### Finding the biaxial strain in the (0001) plane that gives MgAg (R-3m) the wanted density

This part concerns MgAg (R-3m). Using LDA calculations in VASP, I search for the biaxial strain in the (0001) plane at which its density is 6.73 g/cm³, give or take 0.02 g/cm³. For this question I am limited to the settings -4.5, -3, -1.5 and 0 %, and I cannot place runs between them.

I started at 0 %, which gives 6.31 g/cm³.
The value so far was too low. Since stretching a crystal usually lowers its density, I moved to -3 %, on the side this points to, and obtained 6.59 g/cm³.
On a linear estimate through the last two runs, the target lies at about -4.5 %. I used -4.5 %, the nearest available, and obtained 6.72 g/cm³.
With that, the target of 6.73 g/cm³ is met within the tolerance, after three runs in total.